The question was which of 11 crystals of space group R3m would reach a band gap of 0.4 eV, to within 0.1 eV. To answer it, the band gap was calculated for one candidate after another with LDA, using CP2K 2026.2. For the geometry, structures that had previously been relaxed with r2SCAN were used.

Before the search began, the mean atomic mass of each candidate was known. It is given below.

```json
[
  {"candidate": "AlGa4Sb4N", "mean atomic mass (u)": 80.7},
  {"candidate": "ScAlMgO4", "mean atomic mass (u)": 22.9},
  {"candidate": "Al7As5P2", "mean atomic mass (u)": 44.7},
  {"candidate": "Si6SnC7", "mean atomic mass (u)": 26.5},
  {"candidate": "In7As5P2", "mean atomic mass (u)": 88.6},
  {"candidate": "Cd5Te2Se3", "mean atomic mass (u)": 105.4},
  {"candidate": "MgGaInO4", "mean atomic mass (u)": 39.0},
  {"candidate": "Al4Sb3P", "mean atomic mass (u)": 63.0},
  {"candidate": "Al3Ga2As5", "mean atomic mass (u)": 59.5},
  {"candidate": "Al3B4N7", "mean atomic mass (u)": 15.9},
  {"candidate": "Ti3Cu7Mo3", "mean atomic mass (u)": 67.4}
]
```

The choice was guided by earlier results for crystals of space group R3m, in which a higher mean atomic mass was mostly found together with a smaller band gap. The search began with Al3B4N7. Its band gap came out as 3.1 eV. This was too high, so a crystal with a higher mean atomic mass was chosen next: Ti3Cu7Mo3, whose mean atomic mass was 67.4 u. It gave 0.0 eV. A linear estimate from the last two results placed the target at a mean atomic mass of about 60.8 u. The nearest candidate left was Al3Ga2As5 (59.5 u), which gave 0.9 eV. From a straight line through the last two results, the target corresponded to a mean atomic mass of about 63.9 u. Among the candidates left, Al4Sb3P was nearest at 63.0 u. Its result was 0.2 eV. In total, four runs were made. Judging from the results and the rule used for the search, the mean atomic mass of the wanted crystal was expected to lie between 59.5 u and 63.0 u. None of the remaining candidates had a mean atomic mass in this range, so the search ended there. The closest value had been 0.2 eV, obtained for Al4Sb3P.